Problem: at which thickness of a film with (010) faces does the mean nearest-neighbour distance of NbAlO4 (Pnc2) reach 1.756 Å, within 0.005 Å? Calculations with PBEsol in the unnamed code answer this. Only the following settings are available: 4.6, 6.9, 9.2 and 11.5 Å.

A first calculation at 9.2 Å yields 1.840 Å. That is too high, and one run alone does not show which way to go, so a second run is made at 11.5 Å. It gives 1.848 Å. Turning around after the wrong step, the run at 6.9 Å gives 1.826 Å. Right direction, too short a step: 4.6 Å is tried next and gives 1.758 Å. This is within the tolerance, so the search ends here.